Question: at which share of W replaced by Fe does the volume per atom of CoNiW2 (Pmmm) reach 11.996 Å³, within 0.090 Å³? Answered by calculations with LDA in SIESTA 5.4.2. Restriction: the setting is limited to 0, 25, 50 and 75 %.

First run, at 75 %: 10.711 Å³.

The starting setting was at one end of the range, and it fell short. Hence only settings on the opposite side are left, and 50 % is tried next, giving 11.206 Å³.

Estimate (straight line, last two runs): 10 %. Available setting closest to it: 0 %, with 12.575 Å³.

By a straight line through the last two points, the target lies at about 21 %. Next run at 25 %, the nearest possible setting, gives 11.966 Å³.

This is close enough to the target, and the search ends here after four runs.